# Search among silicon-doped crystals for a target substitution energy

Goal: among 8 silicon-doped crystals, a crystal with a substitution energy of 0.44 eV (within 0.09 eV). Each candidate was run singly with MACE-MPA-0 in MACE. The table below records the change in volume per atom of the candidates, taken from earlier calculations.

| candidate | crystal structure | defect | change in volume (%) |
|---|---|---|---|
| Ga4PN3 | P-43m | Si-doped, cell of 32 atoms | 3.2 |
| YScGaN3 | P3m1 | Si-doped, cell of 24 atoms | −1.5 |
| InN | wurtzite | Si-doped, cell of 36 atoms | 2.8 |
| GaInP2 | P3m1 | Si-doped, cell of 32 atoms | −2.3 |
| Y2O3 | C2/m | Si-doped, cell of 45 atoms | 2.7 |
| Ta3AlC2 | P6_3/mmc | Si-doped, cell of 48 atoms | −0.2 |
| AlGa4N5 | R3m | Si-doped, cell of 40 atoms | −0.9 |
| BP | I-4m2 | Si-doped, +1.5% biaxial strain in the (001) plane, cell of 32 atoms | 1.8 |

Previous results for silicon-doped crystals had shown that the substitution energy was mostly higher where the change in volume per atom was larger. This was used to pick candidates.

Started with Si-doped BP, which gave 1.25 eV. Result too high. Moved to a smaller change in volume per atom with Si-doped Ta3AlC2 (−0.2 %): 0.49 eV. That matched the target of 0.44 eV within the tolerance, and the search among crystals stopped here.